To pin down the biaxial strain in the (001) plane at which GaInAsP (Pmm2) had a density of 4.95 g/cm³, within 0.01 g/cm³, a series of WC runs was made in GPAW. Only a fixed set of settings was available for the simulations: -1, -0.5, 0, +0.5 and +1 %.

The search began at 0 %, which gave 5.00 g/cm³. With the current value too high, the search drew on a basic fact: stretching a crystal usually lowers its density. Following it, the next run was made at +1 % and gave 4.95 g/cm³. This matched 4.95 g/cm³ closely enough, and the search was complete.